The question was which thickness of a hydrogen-capped film with (110) faces brings the minimum direct gap of GeSn (zinc blende) to 0.959 eV, give or take 0.070 eV. I answered it with PBE runs in GPAW 26.7.0. We can only run it at 4.4, 6.6, 8.8 and 11 Å.

I started at 4.4 Å. That gave 1.686 eV.

The value from the first run was too high, and that run already used an extreme setting. So the search can only go one way. 6.6 Å comes next and gives 0.987 eV. This lies within the tolerance of the target. The search took two runs.